A search over strain along [0001] under uniaxial stress for a chosen uniaxial stress of CdPbSeS (R3m)

This search concerned the strain along [0001] under uniaxial stress needed for CdPbSeS (R3m) to reach a uniaxial stress of 1.022 GPa, within 0.100 GPa. The uniaxial stress was calculated with MACE-MPA-0, using MACE 0.3.16. Runs could be performed only at -2, -1, +1 and +2 %.

At -1 %, the first run gave -0.510 GPa. Because more stretching needs more tensile stress, and the value obtained so far was too low, the appropriate next setting was +1 %. It gave 0.494 GPa. A linear estimate from the last two runs put the target at about +2.1 %, so the next run was made at the nearest available setting, +2 %. It gave 1.033 GPa. Since this fell within the tolerance, the search stopped after three runs.